This search covers 10 crystals that contain tellurium. The target is a formation energy of −0.1813 eV/atom, within 0.0200 eV/atom. We run PET-OMAD-S in UPET 0.3.1 for one candidate at a time.

The mean atomic mass of each candidate is already known. It is listed below.

| candidate | structure | mean atomic mass (u) |
|---|---|---|
| K4PbTe3 | I4/mcm | 93 |
| SrCa3Te4 | Pm-3m | 90 |
| PdTe | NiAs type | 117 |
| MgCdHgTe3 | Imm2 | 120 |
| Pd2TeSe2S | P2_1 | 88 |
| MgZn2CdTe4 | P3m1 | 97 |
| MgSnTeSe | P4/mmm | 87 |
| GeSnBi2Te5 | P1 | 139 |
| ReTe2 | Pa-3 | 147 |
| GeSnTe2 | C2/m | 112 |

For crystals that contain tellurium, earlier results show that a higher mean atomic mass mostly goes with a higher formation energy. We use this to pick the next candidate. We start with PdTe. Its formation energy comes out as −0.3529 eV/atom. Too low. We move to a higher mean atomic mass and choose MgCdHgTe3, whose mean atomic mass is 120 u. The result is −0.4396 eV/atom. With MgCdHgTe3, we are further from the target than before. The rule of thumb is not exact, and the mean atomic mass is not the whole story. We continue. We are too low, which points to a crystal with a higher mean atomic mass. With 139 u, GeSnBi2Te5 fits, and it gives −0.1624 eV/atom. This matches the target of −0.1813 eV/atom. The search ends here.